Finding the share of N replaced by P that gives Al3GaIn2N6 (P31m) the wanted density

This memo tracks a search on Al3GaIn2N6 (P31m). The share of N replaced by P is varied until the density is 4.2 g/cm³ within 0.1 g/cm³. All runs use SevenNet-0 in SevenNet 0.13.0. Runs are possible at 0, 33.3, 50, 83.3 and 100 % only.

At 33.3 %, the first calculation gives 4.5 g/cm³. That is too high. One run does not show which way to go, so a second run is made at 83.3 %. It gives 3.7 g/cm³. The last two points, joined by a straight line, hit the target near 52 %. Next run: 50 %. Result: 4.2 g/cm³. The target was 4.2 g/cm³. This result is within the tolerance, so the search stops.

For reference, each run is listed below in sequence.

```
share replaced (%),density (g/cm³)
33.3,4.5
83.3,3.7
50,4.2
```